In this section, the pressure was sought at which the lattice parameter a of AlIr (CsCl type) reached 2.990 Å to within 0.001 Å. The runs were made with r2SCAN in VASP. Only the settings 0, 1.5, 3 and 6 GPa were open to calculation.

Starting at 0 GPa, the calculation gave 2.994 Å. The current result was too high. As pressure usually shortens the lattice parameters, the setting was moved to 1.5 GPa, where the value came out at 2.988 Å. 0 GPa and 1.5 GPa were neighbouring settings, and the target of 2.990 Å lay between their results, yet neither came within the tolerance. The closer was 1.5 GPa, with 2.988 Å. A straight line between the two results reached the target at about 1.0 GPa.